**Search over biaxial strain in the (010) plane for a target strain normal to the plane in Bi2Sb2Te3S3 (Cm)**

At which biaxial strain in the (010) plane does the strain normal to the plane of Bi2Sb2Te3S3 (Cm) come to 1.287 %, within 0.200 %? We answer this with calculations using MACE-MPA-0+D3(BJ) in MACE 0.3.16. Runs are possible only at -2, -1, +1 and +2 %, and the search therefore stays within this set.

At -1 %, the first calculation yields 0.883 %. The current value is too low. Since a crystal that is stretched in a plane usually gets thinner across it, the search moves to -2 %, which gives 1.816 %. The target of 1.287 % lies between the results for the neighbouring settings -2 % and -1 %, but neither result falls within the tolerance. The closest is -1 % with 0.883 %. A straight line between the two results reaches the target at about -1.4 %.